We want the pressure at which ZrIn2S2N2 (P-6m2) has a volume per atom of 17.8 Å³, to within 0.1 Å³. The runs below use PBE in Quantum ESPRESSO 7.5. For this question, the choice is limited to 0, 2, 4 and 8 GPa, since those are the only settings at which runs are possible.

Run 1 is at 0 GPa and yields 18.2 Å³.

At this point the result is too high. It is known that pressure lowers the volume per atom. Following that, the next run uses 4 GPa, and the value there is 17.5 Å³.

A straight line through the last two runs reaches the target at about 2.3 GPa. The nearest available setting is 2 GPa, which gives 17.8 Å³.

That meets the target within the tolerance, which ends the search after three runs.